**Screening crystals of three elements by transverse speed of sound**

The task is to find, among 11 crystals of three elements, one whose transverse speed of sound is 3.75 km/s within 0.08 km/s. The transverse speed of sound comes from PET-OMat-S calculations in UPET, run for one candidate at a time. Earlier calculations give the volume per atom for every candidate, listed below.

<table>
<tr><th>candidate</th><th>structure</th><th>volume per atom (Å³)</th></tr>
<tr><td>PdRuSi2</td><td>P4/mmm</td><td>13.492</td></tr>
<tr><td>Fe2CoSn</td><td>F-43m</td><td>13.305</td></tr>
<tr><td>Zn2TeSe</td><td>R3m</td><td>26.595</td></tr>
<tr><td>TiWO5</td><td>Pmm2</td><td>13.593</td></tr>
<tr><td>Ta3NbC4</td><td>Cmmm</td><td>11.278</td></tr>
<tr><td>CrMoC2</td><td>P6_3/mmc</td><td>9.383</td></tr>
<tr><td>Mn2CoPd</td><td>P4/mmm</td><td>13.472</td></tr>
<tr><td>Sr3PCl3</td><td>Pm-3m</td><td>31.693</td></tr>
<tr><td>Hf3Si3N8</td><td>P-6</td><td>13.670</td></tr>
<tr><td>Al3Cu3Ru4</td><td>C2/m</td><td>13.214</td></tr>
<tr><td>VCr3N4</td><td>Pmmm</td><td>8.758</td></tr>
</table>

The choice follows a trend seen in earlier results for crystals of three elements: those with a larger volume per atom mostly have a lower transverse speed of sound.

1. The first candidate is Zn2TeSe, with a transverse speed of sound of 2.09 km/s.
2. Since the value falls short, a candidate with a smaller volume per atom comes next. That is Hf3Si3N8 (13.670 Å³), which gives 2.61 km/s.
3. The result is below the target, so I moved to a crystal with a smaller volume per atom, namely CrMoC2 at 9.383 Å³. It gives 5.60 km/s.
4. The straight line through the two most recent results crosses the target at a volume per atom of about 12.035 Å³. Ta3NbC4, at 11.278 Å³, is the closest candidate left and gives 3.72 km/s.

That result is within the tolerance of the target, so this is the crystal the search was after.